The question here is which of 10 crystals that contain oxygen has an elastic constant C12 of 56.1 GPa, within 5.0 GPa. We calculate the elastic constant C12 one candidate at a time with rigid-ion Morse in LAMMPS 22 Jul 2025. Here is the mean nearest-neighbour distance for each candidate, known from earlier calculations:

\begin{tabular}{lr}
\hline
candidate & mean nearest-neighbour distance (Å) \\
\hline
Ba2SrTi3O9 (P-3m1) & 2.15 \\
CaGeO3 (cubic perovskite) & 2.03 \\
SrTiO3 (P4/mbm) & 2.12 \\
TiO2 (I4\_1/amd) & 1.92 \\
Ba4SrO5 (I4/m) & 2.65 \\
Sr3ZnO4 (Pm-3m) & 2.50 \\
SiO2 (Fd-3m) & 1.61 \\
CaZnO2 (P-6m2) & 2.21 \\
SrCaO2 (R-3m) & 2.45 \\
CaZnSn2O6 (R3) & 2.05 \\
\hline
\end{tabular}

We can use a trend from earlier results: among crystals that contain oxygen, when the mean nearest-neighbour distance goes up, the elastic constant C12 mostly goes down. So when the elastic constant C12 should be lower, we pick a candidate whose mean nearest-neighbour distance is larger.

We begin with Ba2SrTi3O9. The calculation gives 104.0 GPa.

The result exceeds the target, so a larger mean nearest-neighbour distance is needed. SrCaO2 has 2.45 Å and gives 54.1 GPa.

This is the crystal we were looking for, so the search ends here.